We search among 14 films with (110) faces for one whose electron affinity equals 0.8 eV to within 0.2 eV. Each candidate is calculated in turn, using PBEsol in VASP. Before these calculations, the crystal structures had been relaxed with a different method, namely PBE. Each candidate's band gap is available from earlier calculations, and the table that follows sets these values side by side.

<table>
<tr><th>candidate</th><th>crystal structure</th><th>film</th><th>band gap (eV)</th></tr>
<tr><td>NaLaO2(110)</td><td>–</td><td>8 Å, La at the surface</td><td>1.775</td></tr>
<tr><td>GaCuSe2(110)</td><td>I-42d</td><td>8.0 Å</td><td>0.972</td></tr>
<tr><td>GaCuTe2(110)</td><td>I-42d</td><td>8.6 Å</td><td>0.887</td></tr>
<tr><td>RbNaICl(110)</td><td>P4mm</td><td>12.9 Å</td><td>3.819</td></tr>
<tr><td>NbNO(110)</td><td>I4_1md</td><td>9.7 Å</td><td>1.639</td></tr>
<tr><td>CaHF(110)</td><td>half-Heusler</td><td>11.6 Å</td><td>3.978</td></tr>
<tr><td>AlP(110)</td><td>zinc blende</td><td>11.7 Å</td><td>1.188</td></tr>
<tr><td>AlAs(110)</td><td>zinc blende</td><td>10.1 Å</td><td>0.751</td></tr>
<tr><td>CsTlBrCl(110)</td><td>P4mm</td><td>6.9 Å</td><td>3.591</td></tr>
<tr><td>MgSnPb4S6(110)</td><td>P2/m</td><td>7.2 Å</td><td>1.360</td></tr>
<tr><td>Li5I3Br2(110)</td><td>–</td><td>11 Å, Br at the surface</td><td>3.266</td></tr>
<tr><td>Si(110)</td><td>diamond</td><td>11.6 Å, H-capped</td><td>0.878</td></tr>
<tr><td>NbBO4(110)</td><td>I4_1/amd</td><td>4.4 Å</td><td>2.381</td></tr>
<tr><td>CsH(110)</td><td>CsCl type</td><td>10.9 Å</td><td>2.121</td></tr>
</table>

Earlier results for films with (110) faces show that those with a larger band gap mostly have a smaller electron affinity. This trend guides the choice of which candidate to try next.

Our first calculation is for GaCuTe2(110), and it returns an electron affinity of 3.9 eV. Being above the target, the result points toward a larger band gap, so we calculate Li5I3Br2(110) (3.266 eV) and find 2.0 eV. Since the value lies above the target, we turn to a crystal with a larger band gap, namely CaHF(110) with 3.978 eV, and obtain 0.9 eV. Because this result meets the target of 0.8 eV within the tolerance, this crystal is the one the search was after.